Finding the biaxial strain in the (001) plane that gives SiO2 (rutile) a chosen lattice thermal conductivity at 300 K

What biaxial strain in the (001) plane brings the lattice thermal conductivity at 300 K of SiO2 (rutile) to 53 W/(m K)? We accept anything within 3 W/(m K) and find it with PBEsol calculations in VASP 6.6.1. Keep in mind that runs are possible only at -3, -1.5, 0, +1.5 and +3 %, and at no other setting.

First we try +3 %. The result is 47 W/(m K). Since the first run sat at one end of the range and its value was already too low, there is only one direction left to go. So we move to +1.5 %, which gives 63 W/(m K). So the search ends without a setting that works. The results for +1.5 % and +3 % sit on either side of 53 W/(m K), and each is outside the tolerance. Of the two, +3 % comes closest, with 47 W/(m K). Drawing a straight line between them, we would reach the target at roughly +2.4 %.